The question in this section is which of 9 crystals that contain niobium has a density of 12.5 g/cm³, to within 0.3 g/cm³. The density was calculated one candidate at a time with PBE in VASP.

Below is a table of the candidates with their mean atomic mass, which is already known.

\begin{tabular}{lr}
\hline
candidate & mean atomic mass (u) \\
\hline
TiNb3SiC3 (P3m1) & 49 \\
SrNbO3 (P4/mbm) & 46 \\
TiNbCo9W (P4mm) & 71 \\
TaNb2CO2 (Cm) & 68 \\
Ta5NbC2N4 (Imm2) & 90 \\
Zr6NbGeO16 (C2) & 40 \\
BaSrTiNbO6 (Pmmm) & 46 \\
NbMoCN (P4/mmm) & 54 \\
TaNb (CsCl type) & 137 \\
\hline
\end{tabular}

Among crystals that contain niobium, previous results show that the density is mostly higher where the mean atomic mass is higher, so the choice was guided by the mean atomic mass. The first candidate is Zr6NbGeO16, and its density comes out as 5.9 g/cm³. As this is too low, a crystal with a higher mean atomic mass was needed, and TaNb, at 137 u, gives 12.5 g/cm³. The result is within the tolerance of the target, which means this is the crystal being looked for. The search took two runs.